Our aim is to find the biaxial strain in the (001) plane at which TiSi3C4 (P-4m2) has an in-plane stress of -3.32 GPa, within 0.60 GPa. To this end we carry out a series of GFN1-xTB calculations in tblite. In answering this, we are restricted to the settings at which a run can be made, namely -2, -1, +1 and +2 %.

Starting at +1 %, we obtain 2.95 GPa. So far the result is too high. Physics tells us that more stretching needs more tensile stress, and following that hint we move to -2 %, where the value comes out at -6.31 GPa. The straight line through the two most recent runs crosses the target at about -1.0 %. Taking the closest available setting, -1 %, we find -3.09 GPa. The result therefore lies close enough to the target of -3.32 GPa, and we stop after three runs.